This search determines which of 9 crystals of space group P3m1 reaches a formation energy of -0.200 eV/atom within 0.050 eV/atom. The formation energy is obtained with PET-MAD-S 1.6 in UPET, for one candidate per run.

Candidates and their known mean atomic mass:

| candidate | mean atomic mass (u) |
|---|---|
| HgGeN2 | 75 |
| InCuNF | 53 |
| GaAlAs2 | 62 |
| CdSiSb2 | 96 |
| Hf3Ge4Sn | 118 |
| GaIn2As2P | 80 |
| Mg3Zn3Se2S4 | 46 |
| GeSnPb2C2 | 105 |
| Ga3InAs4 | 78 |

For crystals of space group P3m1, earlier results indicate that mean atomic mass and formation energy mostly rise together: a higher mean atomic mass goes with a higher formation energy. This relation is used to select candidates.

Starting with Ga3InAs4, the calculation yields a formation energy of -0.395 eV/atom. Below target. Selecting a higher mean atomic mass: GaIn2As2P, mean atomic mass 80 u, result -0.372 eV/atom. To raise the result, GeSnPb2C2 is chosen, whose mean atomic mass is higher (105 u). Its value is 1.027 eV/atom. Since the value exceeds the target, the search moves to a lower mean atomic mass. CdSiSb2, at 96 u, gives 0.133 eV/atom. The search ends here without a candidate. According to the rule that guided it and the values computed so far, the wanted crystal would have a mean atomic mass from 80 u to 96 u, and none of the candidates not yet computed lies in that interval. Of the crystals computed, GaIn2As2P came closest, at -0.372 eV/atom.